**A search of crystals of two elements for a specified density**

Using PBE+D3(BJ) in VASP, the density is calculated for one candidate after another, in order to find which of 11 crystals of two elements reaches 7.217 g/cm³ within 0.300 g/cm³.

The candidates are listed below together with their known mean atomic mass.

| candidate | mean atomic mass (u) |
|---|---|
| ZnS (wurtzite) | 48.72 |
| HCl (P1) | 18.23 |
| TiH2 (I4/mmm) | 16.63 |
| MoSe2 (P6_3/mmc) | 84.63 |
| MnS (zinc blende) | 43.50 |
| ZnNi (CsCl type) | 62.04 |
| Nb3Sn (Pm-3n) | 99.36 |
| LiPb (CsCl type) | 107.07 |
| HgTe (rock salt) | 164.09 |
| InSe (P-3m1) | 96.90 |
| C4N (Pm-3m) | 12.41 |

Earlier results for crystals of two elements show that those with a higher mean atomic mass mostly have a higher density. This guides the choice of candidates. For MnS, the first candidate, the calculation gives 4.848 g/cm³. Since the value is too low, a candidate with a higher mean atomic mass is chosen, namely MoSe2 (84.63 u). The calculation gives 7.119 g/cm³. As this agrees with the target value of 7.217 g/cm³ within the tolerance, this crystal is the one sought.